# TaGa3 (I4/mmm): steering its density with the pressure

We look for the pressure that gives TaGa3 (I4/mmm) a density of 10.524 g/cm³, within 0.030 g/cm³, using PET-OMat-S calculations in UPET. The available runs cover 0, 3, 6 and 9 GPa and nothing in between.

A first run at 0 GPa returns 10.105 g/cm³. The value so far is too low. Since pressure raises the density, the next setting to try is 6 GPa, which gives 10.539 g/cm³. The value meets the target of 10.524 g/cm³ within the tolerance. The search is complete after two runs. Exactly 10.524 g/cm³ would lie at about 5.79 GPa, judging by interpolation between the runs.